Our aim is a bulk modulus of 419.90 GPa for BN (zinc blende), within 2.00 GPa. The setting to vary is the strain along [110] under uniaxial stress, and each run is a PBEsol calculation in Quantum ESPRESSO. Runs can be done at -3, -2, -1 and 0 %, but not at any setting in between or beyond.

A first calculation at 0 % yields 385.56 GPa. The value from the first run, taken at one end of the settings, is too low. Settings on one side are all that is left to try. Next comes -2 %, giving 407.96 GPa. From a straight line through the two latest results, the target should be reached at about -3.1 %. Running at -3 %, the nearest option, gives 419.30 GPa. That is close enough to the target of 419.90 GPa, so the search ends after three runs.